Objective: identify which of 12 crystals that contain magnesium has a minimum direct gap of 3.32 eV, within 0.20 eV. The minimum direct gap is calculated with TM in VASP 6.6.1, one candidate at a time. For each candidate, mean nearest-neighbour distance is already available from earlier calculations:

```json
[
  {"candidate": "MgF2 (rutile)", "mean nearest-neighbour distance (Å)": 1.970},
  {"candidate": "MgZrInIr (F-43m)", "mean nearest-neighbour distance (Å)": 2.844},
  {"candidate": "La2MgTiO6 (R-3)", "mean nearest-neighbour distance (Å)": 2.060},
  {"candidate": "La2MgGeO6 (R-3)", "mean nearest-neighbour distance (Å)": 2.025},
  {"candidate": "Mg3ZnTe4 (P-43m)", "mean nearest-neighbour distance (Å)": 2.699},
  {"candidate": "MgTe (NiAs type)", "mean nearest-neighbour distance (Å)": 2.947},
  {"candidate": "MgTiGaIr (F-43m)", "mean nearest-neighbour distance (Å)": 2.679},
  {"candidate": "Mg2GaAgTe4 (I-42m)", "mean nearest-neighbour distance (Å)": 2.679},
  {"candidate": "MgTe (wurtzite)", "mean nearest-neighbour distance (Å)": 2.781},
  {"candidate": "MgSiO3 (Cmcm)", "mean nearest-neighbour distance (Å)": 1.850},
  {"candidate": "MgS (wurtzite)", "mean nearest-neighbour distance (Å)": 2.438},
  {"candidate": "MgO (wurtzite)", "mean nearest-neighbour distance (Å)": 1.972}
]
```

Among crystals that contain magnesium, mean nearest-neighbour distance and minimum direct gap mostly move in opposite directions in earlier results: a larger mean nearest-neighbour distance goes with a smaller minimum direct gap. The search uses this.

Candidate 1: MgTe (wurtzite). Result: 2.85 eV. To raise the value, a crystal with a smaller mean nearest-neighbour distance is taken: MgTiGaIr, at 2.679 Å. Its result is 1.22 eV. Contrary to expectation, the result for MgTiGaIr moved away from the target. This shows that the mean nearest-neighbour distance does not account for everything. The search continues from here. To raise the value, a crystal with a smaller mean nearest-neighbour distance is taken: La2MgTiO6, at 2.060 Å. Its result is 3.39 eV. This crystal is the one sought. The search is complete.